My aim was to find a crystal among 11 single layers that contain selenium with an ionisation energy of 5.136 eV, allowing a deviation of 0.030 eV. Each candidate was calculated separately with PBE+D3(BJ) in Quantum ESPRESSO 7.5. From earlier calculations, I already knew the band gap of each candidate. These values are listed here:

| candidate | band gap (eV) |
|---|---|
| In8Se5S3 | 1.739 |
| Sb4Te4SeS | 0.726 |
| InCuP2Se6 | 0.597 |
| As4Se3S3 | 0.866 |
| GaSe | 2.040 |
| CdSbSe3 | 0.891 |
| MgIn2Se4 | 0.831 |
| BiAsTe2Se | 0.763 |
| ZnBi2Se4 | 0.861 |
| P2Se3 | 1.801 |
| InBiSe3 | 0.646 |

I chose the next candidate based on earlier results for single layers that contain selenium, where a larger band gap usually comes with a higher ionisation energy.

My first calculation was for P2Se3, with a result of 5.433 eV.

To bring the result down, I went to In8Se5S3, which has a smaller band gap (1.739 eV). Its result was 6.103 eV.

With In8Se5S3, the search moved away from the target instead of closer, so the band gap is not all that counts. I still went on with the search. Because the result was too high, I looked for a smaller band gap and chose InCuP2Se6 at 0.597 eV. I got 4.986 eV.

A linear estimate from the last two results pointed to a band gap of about 0.750 eV. I picked BiAsTe2Se, with 0.763 eV, as the closest remaining crystal and obtained 5.125 eV.

That meets the target of 5.136 eV within the tolerance, so this is the crystal I wanted, found after four runs.